This record follows a search through 15 crystals of space group C2/m for a band gap of 3.793 eV, within 0.200 eV. Each candidate is calculated in turn with r2SCAN+D3(BJ), using VASP 6.6.1. All crystal structures were first relaxed with PBE+D3(BJ), and the calculations were then done on those structures.

The following table lists the known mean atomic mass of each candidate.

```
candidate  mean atomic mass (u)
Sb4Te4SeS                   111
MgCdCl4                      46
LiO8                         15
InSbTe3                     124
ZnCdCl4                      53
Bi4Se3S3                    117
Mg2SnBr6                     72
CaCdBr4                      79
InBiSe3                     112
CdPTe3                      105
Sb2Te2S                     106
LiGaCl4                      36
SnSeS                        77
As2Se3                       77
Sb2S3                        68
```

The choice is guided by what earlier results show for crystals of space group C2/m: where the mean atomic mass is higher, the band gap is mostly smaller.

First we calculate Sb4Te4SeS, which gives 0.000 eV. The value lies below the target. The next candidate, LiGaCl4, has a lower mean atomic mass of 36 u and yields 3.771 eV. That matches the target of 3.793 eV, so this crystal is the one sought.